Density target across crystals that contain platinum

Goal: among 12 crystals that contain platinum, find one with a density of 9.5 g/cm³, within 0.2 g/cm³. Density is calculated one candidate at a time with PET-OMat-S in UPET.

The table lists the known mean atomic mass of each candidate.

```
candidate              mean atomic mass (u)
LuIn2Pt (P4/mmm)                      149.9
FeCo6Pt7 (C2/m)                       126.8
Co3PtSi4 (R3)                          60.5
Zr2PtSnS8 (C2/c)                       62.7
Cu3Pt (Cu3Au type)                     96.4
Fe2Ni3Pt3 (Pmm2)                      109.1
HoPtBi (half-Heusler)                 189.7
AlCoPt2 (R3m)                         119.0
AlPt (P4/mmm)                         111.0
TiPdPt2Si4 (Pm)                        82.1
Pt4SiGe3 (R3)                         128.3
NiCu6Pt (Fm-3m)                        79.4
```

Among crystals that contain platinum, earlier results link a higher mean atomic mass to a higher density in most cases. The search uses this to pick the next candidate. Zr2PtSnS8 is run first and gives 4.5 g/cm³. This lies below the target. A crystal with a higher mean atomic mass is tried next: FeCo6Pt7, at 126.8 u. The result is 15.5 g/cm³. The last two points, joined by a straight line, reach the target at mean atomic mass ≈ 91.8 u. Next Cu3Pt (96.4 u): 12.5 g/cm³. Result too high. Next candidate NiCu6Pt, mean atomic mass 79.4 u, lower than before. Result 10.8 g/cm³. Search closed without a match. From the results so far and the selection rule, the wanted crystal should have a mean atomic mass between 62.7 u and 79.4 u, but none of the untried candidates falls in that range. Closest result: 10.8 g/cm³ for NiCu6Pt.